Finding the pressure that gives Ba2ZrTiO6 (P4/mmm) a chosen density

At what pressure does the density of Ba2ZrTiO6 (P4/mmm) reach 6.374 g/cm³, within 0.020 g/cm³? We answer this with calculations using PBEsol in VASP. Only the following settings are available for runs: 0, 3, 6 and 12 GPa.

We begin at 0 GPa and obtain 6.169 g/cm³.
Here pressure raises the density. With the value so far too low, that places the next run at 6 GPa, and the result there is 6.377 g/cm³.
This is within the tolerance, so 6 GPa is our answer, with a value of 6.377 g/cm³ after two runs.
For the exact value of 6.374 g/cm³, interpolation between the runs gives a setting of about 5.91 GPa.